GeC (P6_3/mmc): maximum zone-centre phonon frequency without LO shift against pressure

For GeC (P6_3/mmc), the pressure is adjusted until the calculated maximum zone-centre phonon frequency without LO shift lies within 0.70 cm⁻¹ of 844.94 cm⁻¹. All runs use rev-vdW-DF2 in Quantum ESPRESSO. Runs can be performed at 0, 0.5, 1, 1.5 and 2 GPa, and at no other setting.

At 0 GPa the calculation yields 841.39 cm⁻¹.

An extreme setting was used first and gave a value below the target. The search is thus confined to the settings on the opposite side, of which 0.5 GPa is taken next. It yields 845.03 cm⁻¹. The result lies within the tolerance, so the search ends here.